The density of Al6Cu2Ru (I4/mmm) is to be brought to 4.48 g/cm³, within 0.01 g/cm³, by varying the pressure. Each run is a MACE-MPA-0 calculation in MACE. Only the settings 0, 1.5, 3 and 4.5 GPa are available for runs.

Starting at 0 GPa, the result is 4.36 g/cm³. 1.5 GPa is chosen next, because the value is too low and pressure raises the density. It gives 4.42 g/cm³. A straight line through the last two runs reaches the target at about 3.0 GPa. The nearest available setting is 3 GPa, which gives 4.48 g/cm³. This lies within the tolerance of the target, so no further run is needed. Total: three runs.

All runs described above, in the order they were made:

| pressure (GPa) | density (g/cm³) |
|---|---|
| 0 | 4.36 |
| 1.5 | 4.42 |
| 3 | 4.48 |